Which of 15 crystals that contain bismuth has a maximum zone-centre phonon frequency without LO shift of 864 cm⁻¹, within 30 cm⁻¹? We calculate the maximum zone-centre phonon frequency without LO shift with PET-MAD-S 1.6 in UPET, one candidate at a time. We start from the bulk modulus of each candidate, which earlier calculations have already provided:

| candidate | structure | bulk modulus (GPa) |
|---|---|---|
| AlGaBiSb | Pmm2 | 46.63 |
| Sc6GaBiC2 | P4/mmm | 97.29 |
| HgGeBi2 | P3m1 | 38.90 |
| Rb2CuBiCl6 | P4/mmm | 30.59 |
| Hg2GeSnBi3P | P1 | 33.33 |
| TaNb3Bi2As2 | Cm | 133.65 |
| Ba2VBiN4 | P4mm | 90.19 |
| CuAuSnBi | P3m1 | 81.59 |
| Hg3Bi2 | Pn-3m | 36.73 |
| Al2In2BiAs3 | Pm | 54.58 |
| Cs2CuBiBr6 | P4/mmm | 26.11 |
| NaScBi2Sb2 | Amm2 | 33.17 |
| RbSrBi | Imm2 | 17.87 |
| CdBi2 | I4_122 | 26.63 |
| Pt2BiN3 | P2_1 | 92.68 |

We can narrow the search with a trend seen in earlier results for crystals that contain bismuth: those with a higher bulk modulus mostly also have a higher maximum zone-centre phonon frequency without LO shift.

The first candidate is Cs2CuBiBr6, with a maximum zone-centre phonon frequency without LO shift of 152 cm⁻¹. The value falls short of the target, so we go to a higher bulk modulus. For Ba2VBiN4 (bulk modulus 90.19 GPa), the result is 863 cm⁻¹. This result meets the tolerance, so this crystal is the one we wanted.